The density of states near the Fermi level of crystals of space group P3m1 that contain antimony: a search for a set value

Here we have 11 crystals of space group P3m1 that contain antimony. We want one whose density of states near the Fermi level is 0.484 states/eV per atom, give or take 0.010 states/eV per atom. The runs use PBEsol in FLEUR, one candidate at a time. The structures used here come from an earlier relaxation with PBE. The mean atomic mass is already known for every candidate. The table lists it.

\begin{tabular}{lr}
\hline
candidate & mean atomic mass (u) \\
\hline
AlInSbN & 69 \\
Ga2SbN & 69 \\
PdPtPbSb & 158 \\
Al3SbPN & 41 \\
PdPtBiSb & 158 \\
GaInSbAs & 95 \\
PdPtSbAs & 125 \\
NaPdPtSb & 112 \\
B2SbN & 39 \\
PdPtSbI & 138 \\
CdPdPtSb & 134 \\
\hline
\end{tabular}

For crystals of space group P3m1 that contain antimony, earlier results link mean atomic mass and density of states near the Fermi level. Where the mean atomic mass is higher, the density of states near the Fermi level is mostly higher too. This helps us pick candidates. Our first choice is PdPtSbI. The calculated density of states near the Fermi level is 0.413 states/eV per atom. This is too low. So we pick a crystal with a higher mean atomic mass: PdPtPbSb, with 158 u. It gives 0.480 states/eV per atom. The result is close enough to 0.484 states/eV per atom, and the search stops here.